At which thickness of a film with (001) faces does the mean nearest-neighbour distance of Ti (fcc) reach 2.7680 Å, within 0.0010 Å? This section answers the question with PBEsol calculations in VASP 6.6.1. Calculations are available only at 6.1, 10.1, 14.2 and 18.3 Å.

The initial run is made at 18.3 Å and gives 2.8117 Å. A value that is too high at the extreme setting of the range leaves only one direction open. The search continued with 14.2 Å and obtained 2.7960 Å. Moving further in the same direction, to 6.1 Å, gives 2.7641 Å. The target lies between the results at 6.1 Å and 14.2 Å, so the next run is made at 10.1 Å, which lies between them. It gives 2.7673 Å. The result is close enough to 2.7680 Å to lie within the tolerance, so the search stops here.